The aim was to find, among 11 crystals of two elements, a crystal whose Fermi velocity is 9.39 ×10⁵ m/s to within 0.30 ×10⁵ m/s. Each candidate was calculated separately using PBE in GPAW. For each candidate, the volume per atom from earlier calculations is as follows.

| candidate | structure | volume per atom (Å³) |
|---|---|---|
| NaHg2 | P6/mmm | 25.983 |
| SnPb3 | R3m | 41.697 |
| NiSi | P6_3/mmc | 15.545 |
| NbRu | P4/mmm | 15.920 |
| CuPd3 | Pmmm | 14.619 |
| TaB | rock salt | 12.165 |
| GaSe | rock salt | 21.092 |
| NbAl | Cmmm | 16.822 |
| PdO | zinc blende | 14.655 |
| Co2Cu | CdI2 type | 11.324 |
| NiB | Cmcm | 8.091 |

Among crystals of two elements, a larger volume per atom has generally gone together with a higher Fermi velocity in earlier results. The selection here is guided accordingly.

The first candidate is NbAl, with a calculated Fermi velocity of 5.14 ×10⁵ m/s. Since the result is below the target, I chose a crystal with a larger volume per atom, namely NaHg2 (25.983 Å³), which gave 9.52 ×10⁵ m/s. With this result, the crystal sought has been found, after two runs.